Runs with PBEsol in VASP are used to find a crystal with an effective electron mass of 0.329 mₑ, within 0.020 mₑ. There are 11 crystals of three elements to choose from, and they are calculated one at a time. The band gap of each candidate is known from earlier calculations. The table lists these values.

\begin{tabular}{lrr}
\hline
candidate & structure & band gap (eV) \\
\hline
MgZnSe2 & Pmn2\_1 & 1.8 \\
RbICl2 & R-3m & 2.1 \\
SrZn3O4 & R-3m & 1.4 \\
Cs2Sn2O3 & R-3m & 0.8 \\
ZnBe2H6 & C222 & 4.9 \\
ScInO3 & R3c & 2.8 \\
Sr5Se4O & I4/mmm & 1.7 \\
Cs2HgBr4 & P2\_1 & 2.3 \\
CsMnH3 & cubic perovskite & 1.3 \\
Sn2AsP & R3m & 0.4 \\
Si3SnO8 & C2 & 3.5 \\
\hline
\end{tabular}

The choice of candidates is guided by earlier results. For crystals of three elements, those with a larger band gap mostly have a larger effective electron mass.

A first calculation for ZnBe2H6 yields an effective electron mass of 0.543 mₑ. This is above the target. The next crystal is Si3SnO8, whose band gap of 3.5 eV is smaller. It gives 0.750 mₑ. For Si3SnO8, the value went the wrong way. The band gap alone does not decide the outcome. The search continues. Since the value is too high, we choose Cs2Sn2O3, with a smaller band gap of 0.8 eV, and obtain 0.272 mₑ. The straight line through the last two results points to a band gap of about 1.1 eV. The next candidate is CsMnH3, at 1.3 eV. Its value is 0.322 mₑ. The result matches the target of 0.329 mₑ within the tolerance. The search ends with this crystal.